### Finding a chosen mean nearest-neighbour distance among crystals that contain vanadium

The aim is to find, among 10 crystals that contain vanadium, a crystal whose mean nearest-neighbour distance is 2.218 Å, to within 0.020 Å. Candidates are calculated one after the other using PET-OMat-S in UPET 0.3.1. Each candidate's mean atomic mass is already available, as listed here.

```
candidate     structure  mean atomic mass (u)
VP            NiAs type                  41.0
Hf5VC4            P-3m1                  99.1
Zr2VCN2            Immm                  45.6
V3Ga2Co3N2        P-4m2                  49.7
Sr2VAlO6         P4/mmm                  34.9
V4MoAs4C           P3m1                  61.1
TaV2W3             Cmmm                 139.1
Ta3Nb2VAs3P3         C2                  91.4
VInO3               R-3                  42.8
VRh           CsCl type                  76.9
```

Earlier results for crystals that contain vanadium show that those with a higher mean atomic mass mostly have a larger mean nearest-neighbour distance, which helps guide the choice.

The search starts with Sr2VAlO6, which gives 2.046 Å. To bring the value up, a crystal with a higher mean atomic mass is needed. V4MoAs4C, with a mean atomic mass of 61.1 u, gives 2.412 Å. A linear estimate based on the last two results gives a mean atomic mass of about 47.2 u. Since Zr2VCN2 is nearest among those left, at 45.6 u, it is calculated next and gives 2.218 Å. This is the crystal that was being looked for, so the search ends here.